Mean nearest-neighbour distance of CaZrAg2Pb2 (P-62m) and the pressure required for a given value

This entry determines, by calculations with PBE in the unnamed code, the pressure that brings the mean nearest-neighbour distance of CaZrAg2Pb2 (P-62m) to 2.9335 Å within 0.0040 Å. Runs can be performed only at 0, 2, 4 and 6 GPa.

The initial run is made at 0 GPa and gives 2.9629 Å.

Given that pressure usually brings the atoms closer together, a value that is too high points towards 2 GPa. The run at that setting gives 2.9351 Å.

That result lies within the tolerance, and the search is complete.